The task is to find, among 12 crystals of space group R3, one with a band gap of 2.57 eV within 0.10 eV. Each candidate is calculated in turn with LAK in VASP 6.6.1. The crystal structures were relaxed beforehand with another method, PBEsol. Each candidate's mean atomic mass is listed here:

| candidate | mean atomic mass (u) |
|---|---|
| Li2TaAsO6 | 37 |
| TiCr3Si4 | 40 |
| InAg4Bi | 126 |
| Y2ScBiO6 | 53 |
| Mg2GeSnO6 | 34 |
| GaInO3 | 47 |
| Cr3FeSi4 | 41 |
| Li2NbBiO6 | 41 |
| NbCr2AlSe6 | 70 |
| Al4NiPt3 | 94 |
| Ru4Si3Ge | 70 |
| Na2ZrMoO6 | 33 |

For crystals of space group R3, earlier results suggest that a higher mean atomic mass mostly comes with a smaller band gap. The candidates are picked with this in mind.

1. Starting with Ru4Si3Ge, the result is 0.36 eV.
2. The result lies below the target, so Na2ZrMoO6, whose mean atomic mass is lower at 33 u, is tried. It gives 2.50 eV.

Here the crystal meets the target of 2.57 eV, and no further candidates need checking.